The aim is to find the strain along [111] under uniaxial stress at which the volume per atom of BeSe (zinc blende) reaches 16.499 Å³, within 0.020 Å³. This is determined by calculations with PET-MAD-S 1.6+D3(BJ) in UPET 0.3.1. Runs can be performed at -3.6, -2.4, -1.2 and 0 %, and at no other setting.

The first run, at 0 %, gives 16.907 Å³. It is known that stretching a crystal usually gives it more volume. As the value was too high, the search moved to -1.2 %, and the result was 16.768 Å³. Linear estimation from the last two runs places the target near -3.5 %. The closest available setting, -3.6 %, gives 16.501 Å³. This is within the tolerance, and the search was stopped after three runs.